This search looks for an effective hole mass of 1.467 mₑ, within 0.080 mₑ, among 11 crystals of three elements, calculating one candidate at a time with r2SCAN in VASP. The geometries used here were relaxed with PBEsol in an earlier step. The minimum direct gap of every candidate is known from earlier calculations:

```
candidate         structure  minimum direct gap (eV)
MgCd2Se3               P3m1                     1.59
Si3GeSn2               Imm2                     0.36
Ga2HgSe2               C2/m                     1.56
Rb4HCl3              P4/mmm                     4.00
Cd3SeS2                P31m                     1.43
Ga6AsP5                C222                     1.79
InAlSb2                P3m1                     0.93
NaAgCl2              P4/mmm                     3.99
PbTeO3               P2_1/m                     2.56
CaTa2O6            P4_2/mnm                     3.11
BaHfS3     cubic perovskite                     1.40
```

In earlier results for crystals of three elements, those with a larger minimum direct gap mostly have a larger effective hole mass. The choice of candidate follows this trend. The first candidate is Ga6AsP5, with an effective hole mass of 0.213 mₑ. This is too low, so the next candidate has a larger minimum direct gap: NaAgCl2, at 3.99 eV. It gives 0.685 mₑ. A larger minimum direct gap should raise the result, so Rb4HCl3 (4.00 eV) follows and gives 2.071 mₑ. After three runs, the search stops without a result. The results and the search rule place the wanted minimum direct gap between 3.99 eV and 4.00 eV. None of the untried candidates lies in this interval. The nearest value came from Rb4HCl3: 2.071 mₑ.